The task is to find the pressure at which the lattice parameter c of Co2NiGe6 (P-3m1) reaches 9.404 Å, within 0.010 Å, using LDA calculations in GPAW. Runs are possible at 0, 3, 6, 9 and 12 GPa only, so the answer has to be one of these settings.

The first run, at 0 GPa, gives 9.573 Å.

With the value too high, the choice of the next setting follows from the fact that pressure usually shortens the lattice parameters. It is 3 GPa, with a result of 9.512 Å.

According to a straight line through the two latest runs, the target should be met near 8.3 GPa. The nearest setting, 9 GPa, gives 9.408 Å.

That result lies close enough to 9.404 Å, so no further run is needed.